Aim: find the biaxial strain in the (001) plane at which AlGa3P4 (Amm2) has a volume per atom of 20.4 Å³, within 0.1 Å³, using PBE in VASP. Runs are possible only at -2, -1, 0, +1 and +2 %.

The search starts at 0 %, which gives 20.9 Å³.

The current result is too high. This points to −1 %, because stretching a crystal usually gives it more volume, and the run at −1 % gives 20.6 Å³.

The linear estimate from the last two runs is about −1.7 %, so the next run is at −2 %, the nearest setting: 20.4 Å³.

The target, 20.4 Å³, is reached within tolerance, so the search ends here after three runs.

For reference, here are all runs described above, in the order they were made:

| strain (%) | volume per atom (Å³) |
|---|---|
| 0 | 20.9 |
| −1 | 20.6 |
| −2 | 20.4 |